To find the biaxial strain in its plane that brings the electron affinity of MoS2 (single layer) to 4.381 eV, within a tolerance of 0.040 eV, a sequence of RPBE calculations was run with SIESTA 5.4.2. In practice this question can only be addressed at -2.4, -1.2, 0, +1.2 and +2.4 %, since these are the only settings at which runs are possible.

The opening run is made at 0 % and returns 4.221 eV. The result falls short of the target, but one run alone does not reveal which way to move, so a further calculation at −1.2 % follows and gives 4.028 eV.

A linear estimate based on the two latest runs gives roughly +1.0 %, and the calculation at the closest available setting, +1.2 %, returns 4.405 eV. This lies within the tolerance, and the search ended there.